Using LDA in the unnamed code, we look for the pressure that brings the density of AlInO3 (cubic perovskite) to 6.58 g/cm³, with a tolerance of 0.01 g/cm³. The available settings are limited to 0, 2, 4, 6 and 8 GPa.

We start at 0 GPa and get 6.54 g/cm³. Our current value is too low, and pressure raises the density. The search therefore moves to 4 GPa, which gives 6.66 g/cm³.

The last two runs, joined by a straight line, put the target at roughly 1.3 GPa. At 2 GPa, the closest setting to that, the result is 6.60 g/cm³. No setting reaches the target. The settings 0 GPa and 2 GPa are neighbours, and the target of 6.58 g/cm³ lies between their results, but neither result is within the tolerance. The closer one is 2 GPa, with 6.60 g/cm³. A straight line between the two results would reach the target at about 1.3 GPa.